Which of 9 films with (11-20) faces has an ionisation energy of 5.745 eV, within 0.070 eV? The ionisation energy is calculated for one candidate at a time with PBE0@PBE in GPAW 26.7.0. The crystal structures had been relaxed beforehand with a different method, PBEsol.

The table below lists the band gap of each candidate, as known from earlier calculations.

```
candidate,crystal structure,film,band gap (eV)
Mg2Zn2SeS3(11-20),P3m1,7.9 Å,4.462
Rb4PdPtC4(11-20),P-3m1,5.3 Å,2.116
CaPbTe2(11-20),R-3m,4.5 Å,3.513
AlIn2Sb3(11-20),P3m1,4.5 Å,2.409
GaAlN2(11-20),P3m1,4.7 Å,3.571
Sr2SO(11-20),R-3m,5.9 Å,3.347
Al2GaAs2P(11-20),P3m1,7.9 Å,2.440
AlBAs2(11-20),R3m,9.2 Å,1.604
YAlN2(11-20),P3m1,5.2 Å,3.114
```

The choice is guided by a trend seen in earlier results for films with (11-20) faces. In these, the ionisation energy is mostly higher where the band gap is larger.

1. We begin with Sr2SO(11-20), which gives 5.059 eV.
2. Since the value is too low, the next candidate should have a larger band gap. For GaAlN2(11-20) (3.571 eV), the result is 6.694 eV.
3. The straight line through the previous two results points to a band gap of about 3.441 eV. The nearest candidate left is CaPbTe2(11-20), whose band gap is 3.513 eV. The result is 5.789 eV.

The tolerance is satisfied. The search ends with this crystal.